At which strain along [001] under uniaxial stress does the effective hole mass of La2Y2N3F3 (Pm) come to 1.194 mₑ, within 0.006 mₑ? Calculations with PBE in Quantum ESPRESSO answer the question. Runs exist only at the following settings: -1.6, -0.8, 0, +0.8 and +1.6 %.

We start at 0 % and obtain 1.208 mₑ. The result exceeds the target. To learn which way to move, we add a run at -0.8 % and get 1.177 mₑ. No setting meets the target. The results at -0.8 % and 0 %, two neighbouring settings, bracket 1.194 mₑ, but neither lies within the tolerance. The closest is 0 %, with 1.208 mₑ, and a straight line between the two results reaches the target at about -0.36 %.